Calculations with r2SCAN+D3(BJ) in the unnamed plane-wave code, carried out for one candidate at a time, are used to find which of 11 crystals of four elements has an effective hole mass of 3.063 mₑ within 0.080 mₑ.

Each candidate's band gap has been determined in earlier calculations. The values are as follows.

```
candidate   structure  band gap (eV)
SrPtTeO6         P312          2.739
H4CSN2        P-42_1m          4.008
Cd4Te2SeS        P3m1          0.597
BaYSe2F        P4/mmm          1.966
Mg2AsPSe6          R3          1.960
Hf2InPt2Sb      I-42d          1.032
ZrHf2Se2S4         Cm          1.021
In2Cu2SeS3         C2          0.335
Mg2SiGeSe6         R3          0.625
WMoSe2S2        P-6m2          0.558
AlGa2In3P6         Cm          1.552
```

Among crystals of four elements, a larger band gap has in earlier results mostly gone together with a larger effective hole mass, and the selection follows this relation.

In2Cu2SeS3 is taken first and gives 0.267 mₑ. As the result falls short of the target, the next candidate has a larger band gap. This is SrPtTeO6, at 2.739 eV, which gives 3.097 mₑ. With its result inside the tolerance, this crystal is the one sought, and no further candidates are examined.